Among 14 films with (11-20) faces, one with an electron affinity of 2.2 eV, within 0.1 eV, is sought. Candidates are calculated one at a time with PBEsol in SIESTA 5.4.2. Before these calculations, all structures had been relaxed with r2SCAN. Earlier calculations give the band gap of each candidate, as listed below.

| candidate | crystal structure | film | band gap (eV) |
|---|---|---|---|
| NaSnP(11-20) | P6_3mc | 9.8 Å | 0.2 |
| GaIn4As5(11-20) | R3m | 4.2 Å | 1.7 |
| CsLuS2(11-20) | R-3m | 5.9 Å | 1.7 |
| Al2CO(11-20) | P-6m2 | 6.9 Å | 2.4 |
| AlInSbP(11-20) | R3m | 6.4 Å | 0.4 |
| MgZnO2(11-20) | R3m | 6.5 Å | 2.2 |
| ScInO3(11-20) | P3m1 | 11.8 Å | 2.1 |
| Si3C(11-20) | P3m1 | 8.4 Å | 0.2 |
| SiC(11-20) | wurtzite | 7.7 Å, H-capped | 2.9 |
| GaInP2(11-20) | R3m | 4.0 Å | 1.9 |
| GaInAsN(11-20) | P3m1 | 5.6 Å | 0.5 |
| AlBSbN(11-20) | P3m1 | 6.8 Å | 0.3 |
| LaLuO3(11-20) | P3m1 | 5.6 Å | 2.9 |
| Cs4CdAsP(11-20) | R3m | 15.5 Å | 0.5 |

Within films with (11-20) faces, band gap and electron affinity mostly move in opposite directions in earlier results, with a larger band gap giving a smaller electron affinity. This guides which candidate comes next.

1. First up is NaSnP(11-20), with a result of 3.3 eV.
2. The result is too high. Next is GaIn4As5(11-20), whose band gap is larger at 1.7 eV, and it gives 3.5 eV.
3. GaIn4As5(11-20) goes the wrong way, which shows that band gap is not all that matters. The search continues from here. Since the value is too high, SiC(11-20) follows, with its larger band gap of 2.9 eV. The result is 2.2 eV.

It is therefore the crystal that was sought, and no further candidates need checking.